Finding the strain along [0001] under uniaxial stress that sets the uniaxial stress of MgZn3O4 (P3m1)

For MgZn3O4 (P3m1) we seek the strain along [0001] under uniaxial stress that brings its uniaxial stress to 2.84 GPa, allowing a tolerance of 0.30 GPa. The calculations are run with PET-MAD-S 1.6 in UPET. It should be borne in mind that the computations are limited to -2, -1, +1 and +2 %.

The first run, at -2 %, gives -2.37 GPa. Our value is too low at this stage. Since more stretching needs more tensile stress, the next setting to try is +1 %, and it gives 1.42 GPa. From a linear estimate, about +2.1 % should hit the target. The closest available setting is +2 %, and its result is 2.92 GPa. That result is close enough to the target of 2.84 GPa, and the search ends after three runs.